### Search over pressure for a target lattice parameter a of ReTeS (R3m)

Target: a lattice parameter a of 3.1985 Å (tolerance 0.0030 Å) for ReTeS (R3m), to be reached by adjusting the pressure. Method PBE+D3(BJ), code GPAW. Only the settings 0, 1.5, 3 and 6 GPa are available for runs.

The search begins at 0 GPa, which gives 3.2288 Å. Pressure usually shortens the lattice parameters. With the value too high, 1.5 GPa is the next setting, and it yields 3.2125 Å. A straight line through the last two runs reaches the target at about 2.8 GPa. The nearest available setting is 3 GPa, which gives 3.1978 Å. That meets the target of 3.1985 Å. Search complete.

The table lists every run above in the order of execution.

```
pressure (GPa),a (Å)
0,3.2288
1.5,3.2125
3,3.1978
```